Which of 14 crystals that contain zinc has a band gap of 3.176 eV, within 0.100 eV? We calculate the band gap for one candidate at a time with HSE06@PBE in GPAW 26.7.0. We took the crystal structures as relaxed beforehand with PBE. For every candidate we already know the mean atomic mass, given in the following table.

```
candidate,structure,mean atomic mass (u)
Mg4ZnS5,I4/m,32.3
Zn3Cd2Hg3S8,P3m1,80.0
MgZnIn4O8,F-43m,48.4
Zn3P2,Ia-3,51.6
Zn3Te2S,Cm,80.6
Mg6ZnGeSe8,C2/m,57.2
Zn2SiO4,I-42d,31.8
Mg3Zn2CdTe6,Pm,90.1
K4ZnSbAs,R3m,59.8
Mg2ZnCdS4,P4mm,44.3
Zn2Cd3HgTe6,P3m1,119.5
Ba3Zn3P2TeO14,P321,44.4
ZnCdSe2,I-42d,83.9
ZnCdHgTe3,Imm2,126.9
```

To choose the next candidate, we rely on a trend seen in earlier results for crystals that contain zinc: a higher mean atomic mass mostly comes with a smaller band gap.

Our first choice is Mg6ZnGeSe8. Its band gap is 1.228 eV.

Since this falls short, the next candidate should have a lower mean atomic mass. We take Zn2SiO4, with 31.8 u, and get 4.455 eV.

The straight line through the last two results meets the target at a mean atomic mass of about 41.9 u, so Mg2ZnCdS4, with 44.3 u, comes next. It gives 1.470 eV.

Drawing a straight line through the last two points, we expect the target at a mean atomic mass of roughly 37.2 u. Mg4ZnS5, with 32.3 u, is nearest among those left. Its result is 2.831 eV.

No untried candidate has a mean atomic mass between 31.8 u and 32.3 u, which is where the results so far and the search rule place the wanted crystal. The search therefore closes here, after four runs, with Mg4ZnS5's 2.831 eV as the closest result.